Here we search 8 crystals of space group I-4m2 that contain silicon for a bulk modulus of 132.9 GPa, to within 3.0 GPa. Each candidate is calculated in turn with MACE-MPA-0, using MACE 0.3.16.

Each candidate's mean nearest-neighbour distance is available from earlier work, summarised here:

| candidate | mean nearest-neighbour distance (Å) |
|---|---|
| TaInSi2O8 | 1.724 |
| ThHfSi2O8 | 1.755 |
| GdScSi4 | 2.524 |
| NbSi2BiO8 | 1.755 |
| ZrSiO4 | 1.846 |
| ErFeNiSi2 | 2.434 |
| ZrHfSiGeO8 | 1.776 |
| ZrHfSiSnO8 | 1.859 |

For crystals of space group I-4m2 that contain silicon, earlier data suggest the mean nearest-neighbour distance and the bulk modulus mostly move in opposite directions: a larger mean nearest-neighbour distance usually means a lower bulk modulus. This steers the search. Candidate one is ZrHfSiSnO8, and it gives 195.3 GPa. That is too high, so a crystal with a larger mean nearest-neighbour distance is next: ErFeNiSi2, whose mean nearest-neighbour distance is 2.434 Å. It gives 134.1 GPa. That is a match, which ends the search after two runs.